Picking out one of the crystals that contain sodium by its band gap

The question is which of 12 crystals that contain sodium has a band gap of 4.0 eV, within 0.3 eV. The band gap is calculated for one candidate at a time with PBE in CP2K.

Earlier calculations already give the formation energy for every candidate, as listed here:

```
candidate  structure  formation energy (eV/atom)
CsNa2BO3        Pmmn                      -1.906
NaScF4          R-3m                      -3.510
Na2CaIN       P4/mmm                      -0.634
KNaNb2O6          R3                      -2.494
NaCu4Se3      P4/mmm                      -0.286
Na4WMoO8       F-43m                      -2.139
NaLi3C2O6       C2/m                      -1.752
Na3ScI6        Fm-3m                      -1.276
Na2MnCl4        Pbam                      -1.625
NaSr3SbO6       R-3c                      -2.246
NaHF2           R-3m                      -2.234
NaLi2F3         Immm                      -2.825
```

For crystals that contain sodium, earlier results show that the band gap is mostly smaller where the formation energy is higher, so the search follows that trend.

Starting with Na4WMoO8, the calculation gives 4.4 eV. As the result lies above the target, the search continues with NaLi3C2O6, where the formation energy is higher at -1.752 eV/atom, and obtains 4.0 eV. That matches the target of 4.0 eV, and the search ends after two runs.